We searched for the strain along [1-100] under uniaxial stress at which the density of states near the Fermi level of VSnSe2S2 (P3m1) equals 0.30 states/eV per atom to within 0.01 states/eV per atom. All runs used PBE+D3(BJ) as implemented in VASP. Runs can be performed at -4.5, -3, -1.5 and 0 %, and at no other setting.

A first calculation at 0 % yielded 0.39 states/eV per atom. The search began at an extreme setting. That run gave a value above the target. All remaining candidates therefore lie on one side. The next run, at -3 %, gives 0.32 states/eV per atom. A straight line through the last two runs reaches the target at about -3.9 %. The nearest available setting is -4.5 %, which gave 0.30 states/eV per atom. This meets the tolerance. In total, the search required three runs.